## Fermi velocity of NiCu3 (I4/mmm) as a function of strain along [100] under uniaxial stress

At which strain along [100] under uniaxial stress does the Fermi velocity of NiCu3 (I4/mmm) come to 5.888 ×10⁵ m/s, within 0.005 ×10⁵ m/s? The question is addressed by calculations with r2SCAN, carried out in VASP 6.6.1. Runs can be carried out at -2, -1, 0, +1 and +2 %, and at no other settings.

At 0 %, the initial calculation yields 5.908 ×10⁵ m/s. The value is too high. Since one run alone does not indicate the direction, a second calculation follows at +1 %, yielding 5.938 ×10⁵ m/s. A straight line through the last two runs reaches the target at about -0.7 %. The nearest available setting is -1 %, which gives 5.885 ×10⁵ m/s. After three runs, the setting -1 % yields 5.885 ×10⁵ m/s, which meets the target of 5.888 ×10⁵ m/s.